**Target mean nearest-neighbour distance within crystals that contain nitrogen: candidate search**

The search covers 13 crystals that contain nitrogen, with a target mean nearest-neighbour distance of 2.14 Å and a tolerance of 0.02 Å. Calculations are made with r2SCAN+SOC in the unnamed code, one candidate at a time. The following table gives the mean atomic mass of each candidate, known in advance.

| candidate | mean atomic mass (u) |
|---|---|
| CsN3 (I4/mcm) | 44 |
| HfNbN2 (Pmm2) | 75 |
| Ga3AlN4 (P3m1) | 37 |
| Zr2N (CdI2 type) | 65 |
| HfTi3N4 (Pmmm) | 47 |
| Ti2N (rutile) | 37 |
| Hf2TiCN2 (I4/mmm) | 74 |
| Si5SnN8 (Pm) | 27 |
| TaN (WC type) | 97 |
| Ti3MoN4 (Pmmm) | 37 |
| TiNb3N4 (Pmm2) | 48 |
| Ti2Ta2CN (P3m1) | 81 |
| Ga3BP3N (Cm) | 41 |

In choosing among the candidates, use is made of the observation that, for crystals that contain nitrogen, a higher mean atomic mass mostly goes with a larger mean nearest-neighbour distance.

First, Ga3BP3N is calculated. Its mean nearest-neighbour distance is 1.99 Å. This is too low, so a crystal with a higher mean atomic mass is taken next: Zr2N, with 65 u. It gives 2.28 Å. From a straight line through the two latest results, a mean atomic mass of about 53 u is expected. Of the remaining crystals, TiNb3N4 (48 u) is nearest, giving 2.18 Å. A linear estimate from the last two results places the target near a mean atomic mass of 41 u. The closest remaining candidate, CsN3 at 44 u, yields 1.70 Å. Since the value is too low, HfTi3N4 is calculated next for its higher mean atomic mass of 47 u. The result is 2.13 Å. The search among the crystals ends here, since this one fulfils the condition.